## Finding the biaxial strain in the (11-20) plane for a set in-plane stress in AlGaO3 (R3c)

This entry finds the biaxial strain in the (11-20) plane at which the in-plane stress of AlGaO3 (R3c) reaches -8.46 GPa, within 0.80 GPa. Calculations with MACE-MPA-0 in MACE supply each value. Runs are possible at -2, -1, +1 and +2 % only.

The initial setting is -1 %, and the result is -4.20 GPa.

The value so far is too high. Since more stretching needs more tensile stress, the search moves to -2 %, which gives -8.73 GPa.

This meets the target of -8.46 GPa within the tolerance, so no further run follows.

An interpolation between the runs puts the exact value of -8.46 GPa near -1.94 %.